Question: at which pressure does the electronic permittivity of V2O5 (Pmmn) reach 5.59, within 0.01? We answer this with PBE+D3(BJ) calculations in the unnamed code. Only the settings 0, 0.5, 1 and 2 GPa are available for runs.

The search begins at 0 GPa, with a result of 5.42. Run one sat at the edge of the available settings. The value it gave was too low. So the search can only move one way from here. Next up is 1 GPa, which gives 5.59. Result: 1 GPa gives 5.59, which meets the target.